# The mean nearest-neighbour distance of crystals of two elements: a targeted search

Among 14 crystals of two elements, a crystal is sought whose mean nearest-neighbour distance equals 2.198 Å to within 0.040 Å. Candidates are calculated one after the other with r2SCAN+D3(BJ) in VASP. The table below lists the candidates together with their mean atomic masses, which are already known.

| candidate | structure | mean atomic mass (u) |
|---|---|---|
| CdO | rock salt | 64 |
| GeSe2 | Ibam | 77 |
| LuS | rock salt | 104 |
| HfSe2 | CdI2 type | 112 |
| BaAu2 | P6/mmm | 177 |
| MoO2 | I4_1/amd | 43 |
| Te2Se | C2 | 111 |
| BeTe | R-3m | 68 |
| SiGe7 | Amm2 | 67 |
| LiC | P6_3/mmc | 9 |
| HgS | Pnma | 116 |
| AgI | rock salt | 117 |
| GeSe2 | CdI2 type | 77 |
| Tl2O | R-3m | 142 |

The choice is guided by earlier results for crystals of two elements, in which those with a higher mean atomic mass mostly also have a larger mean nearest-neighbour distance.

1. The first crystal calculated is MoO2, with the result 2.006 Å.
2. Since the value is too low, a candidate with a higher mean atomic mass follows, namely BeTe with 68 u. The calculation gives 2.450 Å.
3. A straight line through the last two results puts the target at a mean atomic mass of about 54 u. Of those left, CdO comes nearest (64 u), and it gives 2.353 Å.

The search ends here without a match. Taken together with the guiding rule, the results so far place the mean atomic mass of the wanted crystal between 43 u and 64 u, yet none of the untried candidates falls in this interval. The closest result, obtained after three runs, was that of CdO, at 2.353 Å.